At which biaxial strain in the (0001) plane does Al3In2N5 (R-3m) reach a mean nearest-neighbour distance of 2.114 Å, within 0.002 Å? I worked this out with PBE calculations in VASP. Keep in mind that the calculations can only be done at -1.2, 0, +1.2 and +2.4 %.

Starting at 0 %, the calculation gave 2.130 Å. With the current value too high, and given that stretching a crystal usually moves its atoms apart, the sensible next step was -1.2 %. It produced 2.115 Å. This lands close enough to the target of 2.114 Å, and the search ended after two runs.